**Adjusting the biaxial strain in the (0001) plane to reach a required in-plane stress of LaCo5 (P6/mmm)**

The aim is to find the biaxial strain in the (0001) plane that brings the in-plane stress of LaCo5 (P6/mmm) to 1.7 GPa, with a tolerance of 0.3 GPa. Runs were done with SevenNet-l3i5 in SevenNet 0.13.0. The available settings are limited to -2, -1, +1 and +2 %.

At -1 %, a value of -1.6 GPa is obtained.

The value so far is too low. Since more stretching needs more tensile stress, the next run uses +2 %, which gives 3.0 GPa.

A straight line through the last two runs reaches the target at about +1.2 %. The nearest available setting is +1 %, which gives 1.5 GPa.

The target of 1.7 GPa is thus met within tolerance, and the search stops here.